Screening crystals of space group R-3m for a target effective electron mass

The question was which of 13 crystals of space group R-3m had an effective electron mass of 0.452 mₑ, within 0.020 mₑ. The effective electron mass was calculated with PBEsol in Quantum ESPRESSO 7.5, one candidate at a time.

Values of the minimum direct gap, known for each candidate from earlier work, are given in the table below.

| candidate | minimum direct gap (eV) |
|---|---|
| AlInCu2O4 | 1.37 |
| Ga3InCd2O8 | 1.43 |
| CsZnCl3 | 3.14 |
| K2CaC2O6 | 4.43 |
| SrZnO2 | 3.02 |
| Mg3ZnS4 | 2.07 |
| LiSbSe2 | 0.54 |
| KAsS2 | 1.71 |
| Na3AgO2 | 1.59 |
| K4TeSe | 2.02 |
| AlAuS2 | 2.00 |
| SrCN2 | 4.20 |
| GeC | 1.70 |

In choosing among the candidates, use was made of earlier results for crystals of space group R-3m: those with a larger minimum direct gap had mostly shown a larger effective electron mass. Starting with GeC, the calculation gave 0.300 mₑ. As the value was below the target, Mg3ZnS4 was calculated next, having a larger minimum direct gap, 2.07 eV. It gave 0.327 mₑ. By a linear estimate through the last two results, the target lay at a minimum direct gap of about 3.78 eV. Of those not yet calculated, SrCN2, at 4.20 eV, came closest. It gave 0.582 mₑ. A straight line through the last two results put the target at a minimum direct gap of about 3.11 eV. Of the candidates left, CsZnCl3 came nearest, at 3.14 eV, and it gave 0.450 mₑ. With this, the crystal in question had been found, and the search concluded.